What pressure gives Co4Ni5Cu3 (Pmm2) the lattice parameter b we want?

The question here is which pressure brings the lattice parameter b of Co4Ni5Cu3 (Pmm2) to 3.46 Å, within 0.01 Å. We answer it with SevenNet-0 calculations in SevenNet. Runs are possible at 0, 5, 10, 15 and 20 GPa, and at no other settings.

A first calculation at 10 GPa yields 3.50 Å. The value so far is too high. Since pressure usually shortens the lattice parameters, the next setting to try is 20 GPa, which gives 3.46 Å. This meets the target of 3.46 Å within the tolerance, so no further runs are needed. In all, the search took two runs.